**Finding the strain along [010] under uniaxial stress that gives NiCu (C2/m) a chosen volume per atom**

For NiCu (C2/m), we search for the strain along [010] under uniaxial stress that gives a volume per atom of 10.467 Å³ within 0.008 Å³. The calculations use LDA in VASP. Calculations are possible at -2.4, -1.2, 0, +1.2 and +2.4 % and at no intermediate or further settings.

Our first run uses −1.2 % and returns 10.399 Å³. The value so far is too low. Since stretching a crystal usually gives it more volume, the next run moves to 0 %, which gives 10.443 Å³. A straight line through the two latest results crosses the target near +0.7 %. We therefore calculate at +1.2 %, the nearest setting, and get 10.484 Å³. The search ends without a match. Between 0 % and +1.2 % the results pass 10.467 Å³, but neither is close enough. The best of them is +1.2 %, which gives 10.484 Å³. Interpolating linearly between the two results gives roughly +0.7 % for the target.